Finding the biaxial strain in the (0001) plane that gives TiTeSe (P-6m2) a chosen volume per atom

For TiTeSe (P-6m2), I searched for the biaxial strain in the (0001) plane that gives a volume per atom of 24.369 Å³ within 0.060 Å³, using calculations with rev-vdW-DF2 in VASP. Runs were possible only at -1.5, 0, +1.5 and +3 %, so I had to choose from these values.

The first calculation was at +1.5 %, and the result was 24.851 Å³. The value so far was too high. Since stretching a crystal usually gives it more volume, I moved to 0 %, which gave 24.401 Å³. Because this result is within the tolerance of the target, I did not need any further runs.